### A search among crystals that contain zinc for a given Debye temperature

Which of 10 crystals that contain zinc has a Debye temperature of 338 K, within 10 K? To find out, we calculate the Debye temperature of one candidate after another with PET-OMat-S in UPET 0.3.1. For each candidate, the mean nearest-neighbour distance is already known from previous calculations. The values are:

| candidate | structure | mean nearest-neighbour distance (Å) |
|---|---|---|
| ZnWSe4 | Pnc2 | 2.496 |
| Zn2Hg6Te6SeS | R3m | 2.649 |
| ZnPt | P4/mmm | 2.690 |
| ScZnCu | Cmcm | 2.634 |
| MgZnW2O8 | P2 | 1.918 |
| ZnPbSeS | R3m | 2.508 |
| ZnNiC2O6 | R-3 | 1.462 |
| ZnFe6Si | R-3m | 2.414 |
| Hf2ZnC | P6_3/mmc | 2.446 |
| Zn2Cd3SeS4 | R3m | 2.482 |

The choice of candidates is guided by earlier results for crystals that contain zinc, in which a larger mean nearest-neighbour distance mostly came with a lower Debye temperature.

A first calculation, for Zn2Hg6Te6SeS, yields 148 K. That is below the target, so we choose MgZnW2O8, whose mean nearest-neighbour distance of 1.918 Å is smaller. It gives 438 K. The result lies above the target. We therefore move to a larger mean nearest-neighbour distance and calculate ZnFe6Si (2.414 Å), which yields 399 K. To bring the value down, we go to a larger mean nearest-neighbour distance. The candidate ScZnCu, at 2.634 Å, gives 332 K. It matches the target of 338 K within the tolerance, and the search stops after four runs.